Which of 8 crystals of space group P4/nmm has a minimum direct gap of 0.7 eV, within 0.1 eV? The minimum direct gap is calculated with HSE06@PBE in GPAW for one candidate at a time. All structures had first been relaxed with rev-vdW-DF2. Each candidate's mean atomic mass is known beforehand and appears in the table below.

| candidate | mean atomic mass (u) |
|---|---|
| BaSnO2 | 72 |
| PbIF | 118 |
| CdPbO2 | 88 |
| Pb2TeSe | 155 |
| BaGeCl4 | 59 |
| GeSnS2 | 64 |
| CaGeCl4 | 42 |
| LiHO | 8 |

Among crystals of space group P4/nmm, a higher mean atomic mass has mostly gone with a smaller minimum direct gap in earlier results, and this guides the search. Calculated first, BaSnO2 gives 3.2 eV. Next, because the value is too high, comes PbIF, whose mean atomic mass of 118 u is higher. Its result is 2.5 eV. Too high a result calls for a higher mean atomic mass, and Pb2TeSe, with 155 u, gives 0.7 eV. The crystal thus meets the target within the tolerance, and the search ended.